This entry records a search for the thickness of a film with (11-20) faces at which Mg2CdHgTe4 (P3m1) attains a minimum direct gap of 3.262 eV to within 0.040 eV, using HISS in the unnamed plane-wave code. The crystal structures used here had been relaxed beforehand with HSE06. Calculations for this entry are available only at 4.6, 6.9, 9.2 and 11.4 Å.

Starting at 6.9 Å, the calculation gives 2.826 eV.
This is too low, and since a single run does not show which way to go, a second one is made at 9.2 Å, giving 2.635 eV.
The last step went the wrong way, so the next run is at 4.6 Å, on the other side, and gives 3.264 eV.
The value is close enough to the target of 3.262 eV, which ends the search after three runs.